Determination of the pressure at which HfO2 (fluorite) attains a target shortest interatomic distance

It was to be determined at which pressure the shortest interatomic distance of HfO2 (fluorite) comes to 2.099 Å within 0.003 Å. Calculations were performed with the unnamed plane-wave code at the PBE level. No runs can be carried out except at -2, -1, 0, 3, 4.2, 7, 9, 15, 18, 30, 45, 50, 60 and 75 GPa.

At 0 GPa, a value of 2.208 Å was obtained in the first run. So far the result is too high. It is known that pressure usually brings the atoms closer together. Accordingly, 30 GPa is chosen as the next setting, and 2.136 Å is obtained. A straight line through the last two runs reaches the target at about 45.4 GPa. The nearest available setting, 45 GPa, was used next and gave 2.109 Å. A linear estimate from the two most recent runs gives about 50.6 GPa. Since 50 GPa is the nearest available setting, it was used. The result was 2.101 Å. The tolerance is met, and the search is concluded with four runs in total.